Finding a target band gap among crystals of four elements

Here is how I searched the 16 crystals of four elements for one with a band gap of 1.2 eV, to within 0.2 eV. Each band gap was calculated separately with HSE06@PBE in GPAW. The crystal structures themselves had been relaxed beforehand with r2SCAN.

The mean atomic mass, which did not need calculating, is given for each candidate in the table below.

<table>
<tr><th>candidate</th><th>structure</th><th>mean atomic mass (u)</th></tr>
<tr><td>Cs4CdAsP</td><td>R3m</td><td>107.1</td></tr>
<tr><td>CsAlBr2Cl2</td><td>R3m</td><td>65.1</td></tr>
<tr><td>NaLaZr2O6</td><td>Pmma</td><td>44.0</td></tr>
<tr><td>K2NaAlF6</td><td>Fm-3m</td><td>24.2</td></tr>
<tr><td>Zn3TeSeS</td><td>P3m1</td><td>72.5</td></tr>
<tr><td>AlGa3In2N6</td><td>P3m1</td><td>45.8</td></tr>
<tr><td>Al2Ga2SnO8</td><td>C2/m</td><td>33.9</td></tr>
<tr><td>HfSi2SnO8</td><td>Imm2</td><td>40.1</td></tr>
<tr><td>AlGa2InP4</td><td>Cm</td><td>50.6</td></tr>
<tr><td>Mg6Te4SeS</td><td>P3</td><td>63.9</td></tr>
<tr><td>Zn3TeSeS</td><td>Imm2</td><td>72.5</td></tr>
<tr><td>Rb2KAsCl6</td><td>Fm-3m</td><td>49.8</td></tr>
<tr><td>CsSnI2Br</td><td>Pmmm</td><td>117.1</td></tr>
<tr><td>Ba2SrHf3O9</td><td>P4/mmm</td><td>69.4</td></tr>
<tr><td>RbKSnI6</td><td>Pc</td><td>111.6</td></tr>
<tr><td>LiZr2AlO6</td><td>Pmm2</td><td>31.2</td></tr>
</table>

Since earlier results for crystals of four elements show that a higher mean atomic mass mostly comes with a smaller band gap, I let this guide the choice.

My first choice was Mg6Te4SeS, and its band gap turned out to be 2.8 eV. Being too high, the result pointed to a crystal with a higher mean atomic mass. That was Zn3TeSeS (P3m1), at 72.5 u, with a result of 1.2 eV. That makes this crystal the one being looked for, and the search stops here.